We search 13 crystals that contain aluminium for a crystal whose minimum optical phonon frequency is 25.45 cm⁻¹ to within 4.00 cm⁻¹. Each candidate is calculated separately with LDA, using SIESTA. The volume per atom of each candidate is known from earlier calculations and is listed in the table below.

| candidate | structure | volume per atom (Å³) |
|---|---|---|
| Al2GaSb2As | P3m1 | 26.518 |
| Nb2AlC | P6_3/mmc | 14.115 |
| Sr2VAlO6 | Fm-3m | 10.601 |
| AlIn2Sb2P | I-4m2 | 29.120 |
| AlGaBi2 | P3m1 | 31.444 |
| Ti2AlC | P6_3/mmc | 13.373 |
| ZnAl2S4 | spinel | 17.634 |
| Al2CuAg | P2/m | 14.356 |
| Al2CuAsSe2 | I-4m2 | 21.514 |
| NaAlGe | half-Heusler | 20.270 |
| LiAl2AgSe4 | I-4 | 23.009 |
| YAl3 | P6_3/mmc | 18.629 |
| Al2SbP | R3m | 24.255 |

The choice is guided by earlier results for crystals that contain aluminium, in which a larger volume per atom mostly goes with a lower minimum optical phonon frequency.

We start with AlIn2Sb2P, which gives 49.84 cm⁻¹.

The result lies above the target, so we pick AlGaBi2, whose volume per atom of 31.444 Å³ is larger. Its result is 27.63 cm⁻¹.

This crystal therefore meets the target of 25.45 cm⁻¹, and the search is complete.